**Looking through films with (110) faces for a target ionisation energy**

Which of 10 films with (110) faces has an ionisation energy of 4.95 eV, within 0.07 eV? We calculate the ionisation energy with r2SCAN in VASP 6.6.1, one candidate at a time.

For each candidate we already have the band gap from previous calculations:

\begin{tabular}{lrrr}
\hline
candidate & crystal structure & film & band gap (eV) \\
\hline
TlI(110) & CsCl type & 5.9 Å & 2.4 \\
TiO2(110) & P4\_2/mnm & 16.2 Å & 2.0 \\
Al3SbAs2(110) & – & 12 Å, Sb at the surface & 0.7 \\
Na3Sb(110) & Fm-3m & 10.7 Å & 0.7 \\
SrMgSe2(110) & P4/mmm & 8.9 Å & 1.5 \\
TiCoSb(110) & half-Heusler & 12.5 Å & 0.4 \\
SiGe(110) & zinc blende & 9.8 Å, H-capped & 1.3 \\
SiC(110) & zinc blende & 9.2 Å, H-capped & 2.4 \\
TlCuSe2(110) & I-42d & 4.1 Å & 0.4 \\
Zn2CdS3(110) & Cmc2\_1 & 17.5 Å & 2.5 \\
\hline
\end{tabular}

In earlier results for films with (110) faces, the band gap and the ionisation energy mostly rise together, so a larger band gap points to a higher ionisation energy. This guides the choice. A first calculation for TiCoSb(110) gives 4.42 eV. That is too low. Moving to a larger band gap, we take Al3SbAs2(110), whose band gap is 0.7 eV. Its result is 4.95 eV. That is close enough to 4.95 eV, and the search among the crystals is complete.